Which of 12 crystals that contain tin reaches a minimum direct gap of 0.8 eV, within 0.1 eV? We compute candidates one by one using r2SCAN in the unnamed plane-wave code. For each candidate, the volume per atom is already known from earlier calculations. The table collects these values.

| candidate | structure | volume per atom (Å³) |
|---|---|---|
| Ba3HfSn2O9 | P-3m1 | 14.25 |
| ScSnSe2I | I-4m2 | 33.49 |
| Na2La2Sn3O10 | I4/mmm | 14.02 |
| Si3Sn | Fmm2 | 24.72 |
| Mg3Al2SnO8 | Cm | 10.63 |
| Sn3N4 | P6_3/m | 16.65 |
| SiGe2SnO8 | C2/m | 9.54 |
| Rb2SnCl6 | Fm-3m | 29.30 |
| Si5SnC6 | P3m1 | 11.23 |
| BeAg2SnS4 | I-4 | 21.21 |
| Ag2SnTe3 | Cmc2_1 | 33.67 |
| ZrGe3Sn2O9 | P-3m1 | 13.80 |

The choice follows a trend from earlier results: in crystals that contain tin, the volume per atom and minimum direct gap mostly move in opposite directions, so a larger volume per atom points to a smaller minimum direct gap.

We begin the search at Ba3HfSn2O9, which yields 3.6 eV. The result lies above the target. Next is ScSnSe2I, whose volume per atom is larger (33.49 Å³), and it yields 0.8 eV. Target reached: ScSnSe2I gives 0.8 eV, after two runs.